**Picking a crystal with a given defect formation energy from selenium vacancies in crystals that contain sulfur**

We are looking for a crystal among 11 selenium vacancies in crystals that contain sulfur with a defect formation energy of 1.303 eV, give or take 0.070 eV. Each candidate is calculated in turn with PBE+D3(BJ) in VASP. Here is the maximum shift of a host atom of each candidate, taken from earlier calculations.

```
candidate,crystal structure,defect,max. shift of a host atom (Å)
ZrSeS,P-6m2,"Se vacancy, cell of 23 atoms",0.528
NbW3Se4S4,P3m1,"Se vacancy (site 3 of 4), cell of 35 atoms",0.050
Al4TeSe2S,P3m1,"Se vacancy (site 1 of 2), cell of 31 atoms",0.235
Sn2Se3S,P3m1,"Se vacancy (site 1 of 3), cell of 23 atoms",0.619
Pt4Te2Se3S3,Pm,"Se vacancy (site 3 of 3), cell of 23 atoms",0.117
WSeS,P-3m1,"Se vacancy, cell of 23 atoms",0.083
MoSeS,P3m1,"Se vacancy (site 4 of 4), cell of 35 atoms",0.040
W3MoSe6S2,P3m1,"Se vacancy (site 6 of 6), cell of 35 atoms",0.091
TiSnSe2S2,P3m1,"Se vacancy (site 1 of 2), cell of 23 atoms",0.244
Hf2TeSe2S,P3m1,"Se vacancy (site 2 of 2), cell of 23 atoms",0.046
W2MoSe2S4,Cm,"Se vacancy (next to 1 Mo and 2 W), cell of 26 atoms",0.101
```

Earlier results for selenium vacancies in crystals that contain sulfur show that those with a larger maximum shift of a host atom mostly have a lower defect formation energy. We use that to pick the next candidate.

The first candidate, the Se vacancy in Hf2TeSe2S, gives 3.955 eV. The result is above the target, so we move to a larger maximum shift of a host atom and try the Se vacancy in Sn2Se3S, at 0.619 Å. It gives 1.341 eV. This is close enough to the target of 1.303 eV, so the search ends with this crystal after two runs.